The question here is at which biaxial strain in the (10-10) plane the volume per atom of Pd (hcp) reaches 15.19 Å³, within 0.02 Å³. We answer it with PBE calculations in GPAW. Only the settings -2, -1, 0, +1 and +2 % can be computed, and the search is restricted to these values.

Our starting point is 0 %, which gives 15.39 Å³.
The result so far is too high, and stretching a crystal usually gives it more volume. On that basis the search continues with -2 %, which returns 15.19 Å³.
With this result inside the tolerance, the search is complete. It took two runs in total.